The goal is a volume per atom of 25.379 Å³ for Al3In2As5 (R3m), with a tolerance of 0.050 Å³. We vary the biaxial strain in the (0001) plane and calculate each case with LDA in Quantum ESPRESSO. Not every setting can be computed. The runs are limited to 0, +1, +2 and +3 %.

Our first run is at 0 %. It yields 24.310 Å³. Here the result is too low. Since stretching a crystal usually gives it more volume, we can tell where to look rather than guess. The next run uses +1 %, and it yields 24.656 Å³. A linear estimate from the last two runs puts the target at about +3.1 %. The closest setting we can use is +3 %, and it gives 25.366 Å³. That value is near enough to the target, so we stop after three runs.